**Finding the share of Na replaced by K that gives NaF (rock salt) the wanted mean nearest-neighbour distance**

The goal is a mean nearest-neighbour distance of 2.515 Å for NaF (rock salt), with a tolerance of 0.020 Å, and the setting we vary is the share of Na replaced by K. Each run is a PBEsol calculation in VASP 6.6.1. The set of possible runs is limited to 0, 25, 50, 75 and 100 %.

Our first setting is 0 %, and it gives 2.314 Å. So the opening run was at the edge of the range, and it gave too low a value. There is no room to go further out, which means every remaining candidate is on one side. We take 50 % next and get 2.523 Å.

That's close enough to 2.515 Å: 50 % gives 2.523 Å, and we needed two runs. If we interpolate between the runs, exactly 2.515 Å would come at about 48.1 %.